For GaN (wurtzite), which biaxial strain in the (11-20) plane gives a mean nearest-neighbour distance of 1.973 Å within 0.001 Å? Calculations with PBE in VASP decide. Given: calculations can be carried out at -1.2, 0, +1.2 and +2.4 % and at no intermediate or further setting.

The first run is at 0 % and gives 1.968 Å.

The value so far is too low. Since stretching a crystal usually moves its atoms apart, the next setting is +1.2 %, on the side this indicates. It gives 1.975 Å.

The available settings do not reach 1.973 Å within the tolerance. The bracketing neighbours are 0 % and +1.2 %, and the closer of the two is +1.2 %, with 1.975 Å. Joining the two results by a straight line, the target corresponds to about +0.9 %.